A minimum direct gap of 2.8 eV, within 0.1 eV, is to be found among 13 crystals that contain aluminium. Calculations with r2SCAN+rVV10 in VASP are carried out for one candidate at a time. All calculations were performed on structures that had been relaxed with r2SCAN beforehand. The mean atomic mass of each candidate is already known and is listed in the table below.

| candidate | structure | mean atomic mass (u) |
|---|---|---|
| Al7As6P | R3m | 47.8 |
| AlB4P4N | R3m | 20.8 |
| ScAlGa2N4 | Pm | 33.4 |
| AlIn3As4 | P3m1 | 83.9 |
| NbAlO4 | C2/m | 30.6 |
| La2Al3BiO9 | P-3m1 | 47.4 |
| Al2Ga3N5 | R3m | 33.3 |
| AlAgW2O8 | P2/c | 52.5 |
| AlPO4 | P6_422 | 20.3 |
| BaZrAl2O6 | P4/mmm | 37.9 |
| Sr2NbAlO6 | P4/mmm | 39.1 |
| Ga3AlN4 | Cm | 36.5 |
| Al3Ga4As7 | Cm | 63.2 |

For crystals that contain aluminium, a higher mean atomic mass has mostly been found to go with a smaller minimum direct gap in earlier results, and the choice of the next candidate is guided accordingly. The search begins with BaZrAl2O6, and its minimum direct gap is found to be 2.5 eV. Since the value falls short of the target, a candidate with a lower mean atomic mass is chosen, namely ScAlGa2N4 (33.4 u). The calculation yields 3.2 eV. A straight line through the last two results places the target at a mean atomic mass of about 36.0 u. Of the candidates left, Ga3AlN4 comes nearest, with 36.5 u, and it gives 2.9 eV. This crystal meets the target of 2.8 eV within the tolerance and is thus the one that was sought. The search required three runs.